Finding the share of Y replaced by Sc that gives YPtBi (half-Heusler) the right maximum zone-centre vibration frequency

To settle which share of Y replaced by Sc yields a maximum zone-centre vibration frequency of 213 cm⁻¹ for YPtBi (half-Heusler), within 2 cm⁻¹, a series of r2SCAN calculations was run in the unnamed code. Runs are available at 0, 25, 50, 75 and 100 % and at no other settings.

At 0 %, the opening run comes out at 179 cm⁻¹.

The search began at the edge of the range, where the result turned out too low. That narrowed the options to settings on one side only, and the following run, with 25 %, gives 204 cm⁻¹.

Since the last step was on course but too small, the next run is placed further along, at 75 %, and yields 218 cm⁻¹.

Fitting a straight line to the last two points puts the target near 57 %. At 50 %, the nearest setting available, the result is 212 cm⁻¹.

This result is close enough to the target of 213 cm⁻¹, and the search stops.